**Tuning the band gap of KMgF3 (cubic perovskite) by biaxial strain in the (110) plane**

Problem: find the biaxial strain in the (110) plane for which the band gap of KMgF3 (cubic perovskite) equals 6.997 eV within a tolerance of 0.009 eV. Calculations use PBE in VASP. Consider only -1, -0.5, 0, +0.5 and +1 %, since runs at any other setting are not possible here.

A first calculation at +1 % gives 6.866 eV. At the outermost setting the value is too low. The remaining candidates all lie on one side, and the next is +0.5 %. This run gives 6.921 eV. A linear estimate based on the last two runs gives about −0.19 %. At 0 %, the nearest available setting, the result is 6.973 eV. The last step went the right way but not far enough. The next run is at −1 %, further on, and gives 7.067 eV. The target is bracketed by −1 % and 0 %. At −0.5 %, inside this interval, the calculation gives 7.020 eV. The settings −0.5 % and 0 % are neighbours, and the target 6.997 eV lies between their results, but neither result is within the tolerance. The closer of the two is −0.5 %, with 7.020 eV. Linear interpolation between the two results reaches the target at about −0.26 %.